Finding the pressure that gives NdYO3 (P3m1) a chosen mean nearest-neighbour distance

For NdYO3 (P3m1), the mean nearest-neighbour distance should reach 2.297 Å, within 0.003 Å. The task is to find the pressure at which this happens. Each run is a PBE calculation in VASP 6.6.1. We were limited to runs at 0, 2, 4 and 8 GPa.

I started at 0 GPa. This gives 2.323 Å.
So far the result is too high. Since pressure usually brings the atoms closer together, the next setting should be 4 GPa. The run with 4 GPa gives 2.307 Å.
A straight line through the last two runs reaches the target at about 6.5 GPa. The nearest available setting is 8 GPa. It gives 2.291 Å.
The settings 4 GPa and 8 GPa are neighbours. The target of 2.297 Å lies between their results. Neither result is within the tolerance. The closest one is 8 GPa, with 2.291 Å. A straight line between the two results reaches the target at about 6.5 GPa.